Which biaxial strain in the (100) plane gives VSi2 (Fddd) the maximum zone-centre phonon frequency without LO shift we want?

Using HSE06 in the unnamed code, I look for the biaxial strain in the (100) plane at which the maximum zone-centre phonon frequency without LO shift of VSi2 (Fddd) equals 515.4 cm⁻¹, within 1.0 cm⁻¹. Runs are available at -1.5, -1, -0.5 and 0 % and at no other setting.

My first run, at 0 %, gives 508.6 cm⁻¹. My first run already used a setting at one end of the range, and its value came out too low. That leaves only settings on one side, so I try -1 % next. It gives 521.6 cm⁻¹.

The linear estimate from the last two runs is about -0.52 %. I use -0.5 %, the nearest available setting, which gives 515.1 cm⁻¹. The result lies within the tolerance, so I am done after three runs.